Which of 12 crystals of space group Fm-3m that contain titanium has a volume per atom of 20.4 Å³, within 0.5 Å³? Candidates are run in turn with PBE in VASP. The table below gives the mean atomic mass of every candidate, known in advance.

```
candidate    mean atomic mass (u)
TiAl3                        32.2
Ti6C                         42.7
Ti3Se                        55.6
Ti2InC6                      31.4
TiC3                         21.0
Ti2OsC6                      39.8
Ti7Si                        45.4
TiTa7                       164.3
Ti3H                         36.2
TiMoSi6                      39.0
TiSb3                       103.3
Ca2TiAlC6N6                  19.4
```

For crystals of space group Fm-3m that contain titanium, earlier results link a higher mean atomic mass to a mostly larger volume per atom. The next candidate is chosen on that basis.

Starting with Ti6C, the calculated volume per atom is 15.4 Å³. The result is too low. TiSb3, with a higher mean atomic mass (103.3 u), follows and gives 24.1 Å³. The result is too high. Ti3Se, with a lower mean atomic mass (55.6 u), follows and gives 16.2 Å³. Search closed without a match. From the results so far and the rule guiding the search, the wanted crystal should have a mean atomic mass between 55.6 u and 103.3 u, yet none of the untried candidates falls in that range. The closest result was that of TiSb3, at 24.1 Å³.